## Finding the strain along [1-100] under uniaxial stress that gives SiGe5N8 (R-3m) a chosen density

For SiGe5N8 (R-3m), the question is at which strain along [1-100] under uniaxial stress the density reaches 6.316 g/cm³, within 0.009 g/cm³. Calculations with PET-OMAD-S+D3(BJ) in UPET 0.3.1 answer it one run at a time. Only the following settings can be computed: -3.6, -2.4, -1.2 and 0 %.

The search opens at -2.4 %, with a result of 6.384 g/cm³. It is known that stretching a crystal usually lowers its density. Because the result obtained so far is too high, the next run uses -1.2 %, and it yields 6.339 g/cm³. The direction was right and the step too small. At 0 %, further along, the result is 6.296 g/cm³. No available setting hits the target. The neighbouring settings -1.2 % and 0 % bracket 6.316 g/cm³, yet both results miss it by more than the tolerance allows. The nearest is 0 %, which gives 6.296 g/cm³, and a linear estimate between them places the target at roughly -0.6 %.